The task is to identify which of 11 crystals that contain molybdenum has a mean nearest-neighbour distance of 2.2463 Å within 0.0200 Å. Candidates are calculated one after another with PBE, using GPAW.

For all candidates, the mean atomic mass is available beforehand. The values are listed below.

| candidate | mean atomic mass (u) |
|---|---|
| SrMoO3 (cubic perovskite) | 46.3 |
| Ti2NbMoSi4 (Pmm2) | 49.6 |
| AlAgPt2Mo12 (P2/m) | 104.8 |
| MoSeO6 (P4/mmm) | 33.9 |
| MoSn2 (I4/mmm) | 111.1 |
| VMoSe5 (I4mm) | 77.4 |
| PtMoSi (half-Heusler) | 106.4 |
| Ti3MoSi4 (Pm) | 44.0 |
| HfMoC (Pnma) | 95.5 |
| WMo4As3P2 (Cm) | 85.4 |
| ZrMoN2 (Pnnm) | 53.8 |

The choice of the next candidate was guided by earlier results for crystals that contain molybdenum, according to which the mean nearest-neighbour distance mostly rises with the mean atomic mass.

For AlAgPt2Mo12, the first candidate, the mean nearest-neighbour distance is calculated to be 2.5470 Å. A crystal with a lower mean atomic mass is required because the result lies above the target. WMo4As3P2, with a mean atomic mass of 85.4 u, is calculated next and gives 2.4863 Å. Since the value is too high, the search moves to a lower mean atomic mass. For ZrMoN2, with 53.8 u, 2.2396 Å is obtained. This is within the tolerance of the target, 2.2463 Å, and this crystal is therefore identified as the one sought. The search ended after three runs.